MoSe2 (P6_3/mmc): adjusting number of layers to reach a chosen minimum direct gap

Task for MoSe2 (P6_3/mmc): tune the number of layers until the minimum direct gap hits 1.56 eV, within 0.01 eV. All runs use PBE+D3(BJ) in VASP 6.6.1. The only settings we can calculate are 1, 2, 3 and 5 layers.

First run at 5 layers: 1.48 eV. At the extreme setting tried first, the value is too low, so only one direction is open. The next run takes 2 layers and returns 1.51 eV. The trend is right but the step too small. We push on to 1 layer and obtain 1.56 eV. The result falls within the tolerance, and the search ends.